We want to find the strain along [1-100] under uniaxial stress at which In2SbP (R3m) has a volume per atom of 31.152 Å³, to within 0.030 Å³, using PBE in VASP. Runs are only possible at the following settings: -2.4, -1.2, 0, +1.2 and +2.4 %.

The search begins at 0 %, where the value is 31.307 Å³.

Our current value is too high. Physics points the way here: stretching a crystal usually gives it more volume. Following that, we moved to -1.2 % and obtained 31.137 Å³.

With that, the result sits within the tolerance of the target, and the search closes after two runs.